### On locating a prescribed effective electron mass among crystals of three elements

An effective electron mass of 0.25 mₑ, within 0.03 mₑ, is to be found among 8 crystals of three elements. Calculations with PBEsol in the unnamed plane-wave code are carried out for one candidate at a time. The band gap of each candidate is known from earlier calculations and is listed in the table below.

```
candidate  structure  band gap (eV)
ScGa3O6          R-3           3.46
TaSbO5          I4mm           1.93
HfGeO4        P6_3mc           4.62
LaSbO3           R3m           3.47
LuTaO4        Cmc2_1           3.54
LiBS2          I-42d           2.21
Ca3PbF8        Pm-3m           4.95
Sc2In4O9          Cm           1.79
```

The selection makes use of the observation, from earlier results for crystals of three elements, that a larger band gap is mostly accompanied by a larger effective electron mass.

The calculation is first performed for HfGeO4, yielding an effective electron mass of 0.74 mₑ.

Since the value exceeds the target, a candidate with a smaller band gap is chosen, namely ScGa3O6 (3.46 eV). The calculation yields 0.34 mₑ.

To lower the result, a crystal with a smaller band gap is required, and LiBS2, with 2.21 eV, is selected. It gives 0.41 mₑ.

Against the expectation from the rule of thumb, the value for LiBS2 lies further from the target. It follows that the band gap is not all that matters, and further candidates are examined. Since the value exceeds the target, a candidate with a smaller band gap is chosen, namely Sc2In4O9 (1.79 eV). The calculation yields 0.26 mₑ.

The result lies within the tolerance of the target, so this is the crystal that was looked for, and the search is concluded after four runs.